At which biaxial strain in the (010) plane does Sn4Se5S3 (Cm) reach a strain normal to the plane of 0.5 %, to within 0.1 %? This is settled by PBEsol calculations run in VASP. Runs can be done at -2, -1, +1 and +2 % only.

At -2 %, the first calculation returns 1.1 %. Current result is too high, and a crystal that is stretched in a plane usually gets thinner across it. That points to +1 %, which comes out at -0.5 %.

Drawing a straight line through the two latest results puts the target at about -0.9 %, so -1 % is used as the nearest available setting. Result: 0.5 %. That meets the target: -1 % gives 0.5 %, after three runs in total.